**Minimum optical phonon frequency of crystals of space group Cm that contain germanium and selection of a candidate**

For 8 crystals of space group Cm that contain germanium, the task is to find one whose minimum optical phonon frequency equals 79 cm⁻¹ within 2 cm⁻¹, by calculating the minimum optical phonon frequency of single candidates in MACE with MACE-MPA-0. Earlier calculations provide the bulk modulus for every candidate, as shown below.

| candidate | bulk modulus (GPa) |
|---|---|
| Si3Ge6Sn | 70.67 |
| Sc2SiGeO7 | 148.29 |
| Si3Ge3Sn2 | 64.93 |
| Si7Ge5 | 78.85 |
| NbW2Si5Ge | 238.35 |
| Ge7Sn5 | 52.01 |
| Ir8Si7Ge | 192.83 |
| Sc2HfGeO7 | 126.42 |

Earlier results for crystals of space group Cm that contain germanium show that those with a higher bulk modulus mostly have a higher minimum optical phonon frequency. This is used to guide the choice of candidates. Starting with Si3Ge6Sn, a value of 66 cm⁻¹ was obtained. To bring the value up, the next pick had a higher bulk modulus. It was Si7Ge5, whose bulk modulus was 78.85 GPa, and the result was 78 cm⁻¹. The target is met by Si7Ge5, at 78 cm⁻¹. The search required two runs.